## A screen of films with (110) faces by ionisation energy

The aim is to find, among 12 films with (110) faces, a crystal whose ionisation energy is 4.98 eV to within 0.10 eV. Candidates were calculated one after another using LDA in GPAW 26.7.0. The geometries were taken from an earlier relaxation performed with PBE.

The band gap of each candidate is known from earlier calculations and is listed in the table below.

| candidate | crystal structure | film | band gap (eV) |
|---|---|---|---|
| AlCuSe2(110) | I-42d | 10.0 Å | 1.2 |
| Al3As2P(110) | – | 12 Å, P at the surface | 1.0 |
| SiS2(110) | – | 10 Å, S at the surface | 2.4 |
| CuInS2(110) | I-42d | 9.9 Å | 0.5 |
| In5Sb2As3(110) | – | 11 Å, Sb at the surface | 0.3 |
| InAs(110) | zinc blende | 13.1 Å | 0.4 |
| AlP(110) | zinc blende | 7.8 Å | 1.4 |
| Sn(110) | diamond | 9.4 Å, H-capped | 0.2 |
| SrCa2Br2F4(110) | – | 10 Å, Br at the surface | 3.9 |
| GaCuS2(110) | I-42d | 7.6 Å | 1.2 |
| InSb(110) | zinc blende | 9.3 Å | 0.6 |
| Si5S8O2(110) | – | 10 Å, O at the surface | 3.0 |

Within films with (110) faces, the band gap and the ionisation energy have mostly risen together in earlier results, those with a larger band gap having a higher ionisation energy. The next candidate is chosen accordingly.

Starting with AlCuSe2(110), the result is 5.61 eV.

As the result exceeds the target, the search moves to a smaller band gap. The next candidate, CuInS2(110) (0.5 eV), yields 5.39 eV.

The next candidate is Sn(110), selected for its smaller band gap of 0.2 eV, since the previous value was too high. Its result is 4.74 eV.

Linear estimate from the last two points: target at a band gap of about 0.3 eV. Closest remaining candidate: In5Sb2As3(110), at 0.3 eV. Result: 4.57 eV.

The result for In5Sb2As3(110) does not follow the expected trend and moves away from the target. The band gap is therefore only a partial guide, and further candidates are considered. To raise the result, a candidate with a larger band gap is needed. InAs(110), at 0.4 eV, gives 5.05 eV.

The result falls within the tolerance, so this crystal is the one that was looked for, and the search ends after five runs.